Finding the biaxial strain in its plane that gives Sn2CO2 (single layer) the wanted band gap

We want the biaxial strain in its plane at which Sn2CO2 (single layer) has a band gap of 0.627 eV, within 0.020 eV. The calculations for this are done with WC in SIESTA 5.4.2. We can only run the calculations at the following settings: 0, +1.5, +3 and +6 %. Values in between are not available.

Our first run is at 0 %. It gives 0.956 eV.

Here is what we know so far: the first run used the end of the range, and its value is too high. The remaining settings all lie on one side of it. Trying +3 % next, we get 0.823 eV.

The linear estimate from the last two runs is about +7.4 %. The closest setting we can use is +6 %, which gives 0.636 eV.

This falls within the tolerance, so the search is finished.